The question is which of 11 crystals that contain yttrium has a band gap of 1.033 eV, to within 0.100 eV. We answer it with HSE06 calculations in the unnamed code, one candidate at a time. The table below lists the volume per atom of each candidate from earlier calculations.

| candidate | structure | volume per atom (Å³) |
|---|---|---|
| YS2 | C2/m | 22.8 |
| YN | rock salt | 14.5 |
| Y2TaP3O | Immm | 19.7 |
| Y3MgN | Pm-3m | 23.2 |
| Y2AsTe | R-3m | 26.7 |
| Y2TaN3O | Immm | 13.5 |
| LaY3O6 | Cm | 14.2 |
| Y3Zn2Pd | P4/mmm | 22.6 |
| YAlCO | P6_3mc | 13.3 |
| Y2C | R-3m | 23.1 |
| Y3Sc2InN6 | C2/m | 13.2 |

The choice follows a trend from earlier results for crystals that contain yttrium: those with a larger volume per atom mostly show a smaller band gap.

1. Starting with Y2AsTe, we find a band gap of 0.000 eV.
2. This is too low, so we turn to a crystal with a smaller volume per atom: Y3MgN, with 23.2 Å³, gives 0.000 eV.
3. The value falls short of the target, and we choose Y2TaP3O, whose volume per atom is smaller at 19.7 Å³. It gives 0.000 eV.
4. To bring the value up, we select YN, whose volume per atom of 14.5 Å³ is smaller, and obtain 1.081 eV.

This crystal meets the requirement, and no further candidates need checking.